This section searches 9 films with (10-10) faces for one with a surface energy of 2.9 J/m², to within 0.1 J/m². Candidates are calculated one at a time with LDA in VASP. For each candidate, the mean nearest-neighbour distance is already known from earlier calculations. These values are listed below.

```
candidate       crystal structure    film  mean nearest-neighbour distance (Å)
NiPt(10-10)                  R-3m   3.8 Å                                 2.45
Sc2VN3(10-10)               P-3m1   7.9 Å                                 2.01
CuPtSn2(10-10)              P-3m1   7.1 Å                                 2.59
GaP(10-10)               wurtzite  13.2 Å                                 2.30
ZrMo2N3(10-10)             P6_322   8.7 Å                                 2.10
Mg2Sn(10-10)                P-62m  19.4 Å                                 3.05
InNi(10-10)                P6/mmm  10.4 Å                                 2.51
CuO(10-10)               wurtzite  10.8 Å                                 1.86
InSb(10-10)              wurtzite   7.9 Å                                 2.76
```

Earlier results suggest a useful rule for films with (10-10) faces: where the mean nearest-neighbour distance is larger, the surface energy is mostly lower. The search followed this rule in choosing candidates. For InNi(10-10), the first candidate, the surface energy is 1.7 J/m². This is too low, so a crystal with a smaller mean nearest-neighbour distance is tried next: ZrMo2N3(10-10), whose mean nearest-neighbour distance is 2.10 Å. It gives 2.6 J/m². A straight line through the last two results puts the target at a mean nearest-neighbour distance of about 1.96 Å. Of the remaining candidates, Sc2VN3(10-10) comes nearest, with 2.01 Å, and it gives 2.9 J/m². Since this lies within the tolerance, the crystal in question is the one sought, and the search stops after three runs.